For AlInAs2 (P-4m2), the pressure is sought at which the density equals 4.886 g/cm³ within 0.020 g/cm³. All runs use r2SCAN in VASP. Of all possible settings, only 0, 2, 4, 6 and 8 GPa are covered by calculations.

A first calculation at 8 GPa returns 5.235 g/cm³. The value so far is too high. Since pressure raises the density, the next setting is 4 GPa, on the side this points to. It gives 5.012 g/cm³. A straight line through the last two runs reaches the target at about 1.7 GPa. The nearest available setting is 2 GPa, which gives 4.888 g/cm³. That result meets the target of 4.886 g/cm³ within the tolerance, so no further runs are needed.